Target: a Debye temperature of 416 K, within 10 K. Candidates: 12 crystals of space group P-4m2. Method: PBEsol in VASP 6.6.1, one candidate per run.

The following table gives the mean atomic mass of each candidate, known before the search.

| candidate | mean atomic mass (u) |
|---|---|
| CuAgI2 | 106.30 |
| Co2NCl | 41.83 |
| SiC3 | 16.03 |
| ZnPbP2 | 83.63 |
| MgZnSe2 | 61.91 |
| ZnCd2HgTe4 | 125.15 |
| Si3Sn | 50.74 |
| MgZnS2 | 38.45 |
| ScInN2 | 46.95 |
| GaIn3P4 | 67.26 |
| MgZnTe2 | 86.22 |
| Ge2SnPb | 117.79 |

Earlier results for crystals of space group P-4m2 show that those with a higher mean atomic mass mostly have a lower Debye temperature. This guides the choice of candidates.

Run 1: ZnCd2HgTe4, with a Debye temperature of 166 K.

The value is too low. The candidate MgZnTe2 has a lower mean atomic mass, 86.22 u, and its result is 198 K.

The result falls short of the target. Next comes GaIn3P4, whose mean atomic mass is lower at 67.26 u. Result: 319 K.

Linear estimate from the last two results: a mean atomic mass of about 52.06 u. The closest remaining candidate is Si3Sn, at 50.74 u. Result: 415 K.

The search ends with this crystal.